Using PBE in Quantum ESPRESSO, calculate the minimum optical phonon frequency of 9 crystals of space group Cmc2_1 one by one until one comes to 30 cm⁻¹ within 6 cm⁻¹.

Candidates with their known mean atomic mass:

\begin{tabular}{lr}
\hline
candidate & mean atomic mass (u) \\
\hline
Cs2S3 & 72.40 \\
CdPb2As2 & 135.33 \\
Si2N2O & 20.04 \\
Si2As2O & 44.40 \\
Al2InN3 & 35.13 \\
Al2GaN3 & 27.62 \\
K2S3 & 34.88 \\
Rb2S3 & 53.42 \\
Ti2N2O & 27.95 \\
\hline
\end{tabular}

Guide for the search: among crystals of space group Cmc2_1, the mean atomic mass and the minimum optical phonon frequency have mostly moved in opposite directions in earlier results, a higher mean atomic mass going with a lower minimum optical phonon frequency.

Began with Al2GaN3 and got 174 cm⁻¹. Result above target. Next candidate CdPb2As2, whose mean atomic mass of 135.33 u is higher. It gives 28 cm⁻¹. Match found: this is the crystal that was looked for. Search closed.